We looked for the share of Zn replaced by Cu at which CaZn5 (P6/mmm) has a mean nearest-neighbour distance of 2.6060 Å, to within 0.0060 Å, using PBEsol in VASP. The possible settings were 0, 40, 60, 80 and 100 %, and runs were restricted to these.

Starting at 0 %, we obtained 2.6574 Å. After the first run at the end of the range gave too high a value, the only settings left were on one side of it. We ran 60 % next. The result was 2.5779 Å.

A straight line through the last two runs reached the target at about 39 %. The nearest available setting was 40 %, which gave 2.6055 Å. This was within the tolerance, so the search ended after three runs.